Using ABINIT with PBEsol, we looked for the biaxial strain in the (0001) plane at which Al4C3 (R-3m) attains a mean nearest-neighbour distance of 1.9727 Å, accepting results within 0.0005 Å. Runs are available at -0.5, 0, +0.5 and +1 % and at no other settings.

Our first calculation was done at 0 %. It yields 1.9692 Å. The value so far is too low. Since stretching a crystal usually moves its atoms apart, the next run moved to +0.5 %, which gave 1.9729 Å. The result falls within the tolerance, so this setting is the one we keep. If we interpolate between the calculated points, a value of exactly 1.9727 Å corresponds to about +0.473 %.